The pressure at which the volume per atom of Ca2ZrSnO6 (Fm-3m) comes to 12.410 Å³, within 0.060 Å³, is sought. Calculations were performed with PET-MAD-S 1.6+D3(BJ) in UPET. No settings other than 0, 5, 10, 15 and 20 GPa were considered in the calculations.

A first run is made at 0 GPa. It gives 13.324 Å³.

The next run used 5 GPa, which gave 12.957 Å³. This setting was chosen on the side indicated by physics, since pressure lowers the volume per atom and the preceding value was too high.

Continuing in the same direction, a run at 15 GPa is made, as the last step fell short. It yields 12.370 Å³.

The deviation from the target is within the tolerance. The search was therefore closed.